## Biaxial strain in the (001) plane as a control on the birefringence of TiO2 (Fd-3m)

The task: find the biaxial strain in the (001) plane at which TiO2 (Fd-3m) has a birefringence of -0.0572, within 0.0030. We calculate with LDA in Quantum ESPRESSO. We treat the settings as a discrete list: 0, +0.75, +1.5 and +2.25 %. A run at any value outside this list is not possible.

The first run, at 0 %, gives 0.0000. Our first choice is the setting at one end of the range, and the result is too high. Only one side is left to search. We continue with +0.75 %, which gives -0.0195. A straight line through the last two runs reaches the target at about +2.20 %. The nearest available setting is +2.25 %, which gives -0.0559. With this value inside the tolerance, the search is complete after three runs.